For Zn4TeS3 (P3m1), the thickness of a film with (11-20) faces is sought at which the electron affinity comes to 3.249 eV, within 0.008 eV. Each run is a calculation with RPBE in GPAW. Relaxation of the crystal structures was carried out in advance with PBEsol. The set of settings at which calculations were possible is limited to 3.9, 5.9, 7.8 and 9.8 Å.

At 9.8 Å, the initial run yields 3.320 eV.

A value that is too high at an extreme setting leaves only one direction open. Accordingly, 5.9 Å was examined next, and it gave 3.231 eV.

The results at 5.9 Å and 9.8 Å lie on either side of the target, so the next run is placed between them, at 7.8 Å. It gives 3.252 eV.

This value meets the target of 3.249 eV within the tolerance, so no further runs are required.